It was to be determined at which biaxial strain in the (0001) plane the band gap of Zn2SeS (P3m1) comes to 1.351 eV within 0.006 eV. Calculations were performed with VASP at the PBE level. The accessible settings are restricted to -4.5, -3, -1.5 and 0 %, and no runs are possible at any other value.

The starting point was -1.5 %, for which 1.382 eV was found. With the value above the target and only one run available, a second point was required. At -3 %, 1.348 eV was obtained. The target of 1.351 eV is thus met within the tolerance, and the search is ended after two runs.